Which of the crystals that contain cadmium has the wanted band gap

Question: which of 13 crystals that contain cadmium has a band gap of 0.438 eV, within 0.090 eV? We calculate the band gap with MS2 in VASP 6.6.1, one candidate at a time. From earlier calculations, the formation energy of each candidate is already known:

| candidate | structure | formation energy (eV/atom) |
|---|---|---|
| MgCdHg2SeS3 | Pm | -0.58 |
| Cd2SeS | P6_3mc | -0.59 |
| Rb2CdI4 | I4/mmm | -1.24 |
| CdS | wurtzite | -0.62 |
| Cd4Te2SeS | P3m1 | -0.46 |
| CdS | rock salt | -0.54 |
| Mg3CdTe2Se2 | Pmmm | -0.87 |
| CdHgSeS | Pmm2 | -0.36 |
| Rb2CdI2Cl2 | I4/mmm | -1.50 |
| Mg3CdSeS3 | Amm2 | -1.28 |
| CdPbSe2 | P-4m2 | -0.38 |
| CdPbSe2 | P4/mmm | -0.44 |
| CdAs2 | I4_122 | -0.07 |

For crystals that contain cadmium, earlier results point one way: a higher formation energy mostly comes with a smaller band gap. The choice of candidate follows this.

The first run, for CdHgSeS, gives 0.204 eV.

The value falls short. A lower formation energy should help, so Cd4Te2SeS, at -0.46 eV/atom. It gives 0.464 eV.

So this is the crystal we were looking for.